**A search of films that contain aluminium for a given ionisation energy**

The search covers 12 films that contain aluminium for an ionisation energy of 6.460 eV ± 0.090 eV. Each candidate is calculated separately with PBE in ABINIT. The candidates and their band gaps, from earlier calculations:

```
candidate           crystal structure                     film  band gap (eV)
AlH3(010)                        Pnnm                   11.1 Å           2.85
AlB2P3(110)                    Cmc2_1                   15.5 Å           0.92
Al4C3(10-11)                     R-3m                    8.7 Å           1.43
MgAlGaO4(11-20)                   R3m                    4.8 Å           2.70
AlAs(110)                           –  10 Å, As at the surface           0.81
AlN(110)                  zinc blende                    9.3 Å           2.55
AlB2AsP2(11-20)                  P3m1                    3.5 Å           1.44
Sc2AlN3(001)                   I4/mmm                    6.5 Å           0.79
Al2CO(11-20)                    P-6m2                    8.7 Å           2.23
Al2O3(110)                       C2/m                   11.4 Å           3.27
AlGaInP3(11-20)                  P3m1                    6.0 Å           0.66
Al2Ga3As3P2(11-20)                R3m                    4.0 Å           1.84
```

The choice is guided by earlier results for films that contain aluminium: where the band gap is larger, the ionisation energy is mostly higher as well. First run: AlN(110), giving 5.653 eV. Al2O3(110) follows, chosen for its larger band gap of 3.27 eV. Result: 6.413 eV. This is close enough to 6.460 eV. The crystal sought has been found after two runs.